This memo describes a search among 12 crystals of space group Cmcm for a crystal whose volume per atom is 16.34 Å³, within 0.90 Å³. Each candidate is calculated in turn with PBEsol in the unnamed code.

For each candidate, the mean atomic mass is already known and is given in the following table.

```
candidate  mean atomic mass (u)
LaNi                      98.80
Al2SnO5                   31.58
VSe                       64.96
AgBi2                    175.28
NiMo3B3                   54.14
Cs2PbS3                   94.87
YMn2GeC                   56.68
Ti3O5                     27.95
ErAu                     182.12
TlAg2I3                  133.47
MoO3                      35.99
Ti2V                      48.89
```

Among crystals of space group Cmcm, a higher mean atomic mass has mostly gone together with a larger volume per atom in earlier results, and the search uses this to choose the next candidate.

1. The first candidate is YMn2GeC, and its volume per atom comes out at 13.73 Å³.
2. The result is below the target. We therefore move to a crystal with a higher mean atomic mass, namely VSe (64.96 u), which gives 16.69 Å³.

The result lies within the tolerance, which makes this the crystal the search set out to find.